### Dependence of the uniaxial stress of MnFe2Ni5Pt4 (Pmmm) on strain along [100] under uniaxial stress

The question addressed here is at which strain along [100] under uniaxial stress the uniaxial stress of MnFe2Ni5Pt4 (Pmmm) comes to 1.785 GPa within 0.400 GPa. Calculations with PBEsol in VASP provide the answer. Calculations are available only at the settings -2, -1, +1 and +2 %.

The opening run is made at +2 % and gives 3.779 GPa. It is known that more stretching needs more tensile stress. As the result so far is too high, the search moves to -1 %, where the value is -1.851 GPa. The last two runs, joined by a straight line, point to roughly +0.9 %. At +1 %, the closest setting that can be used, the result is 1.887 GPa. With the result inside the tolerance, the search is complete after three runs.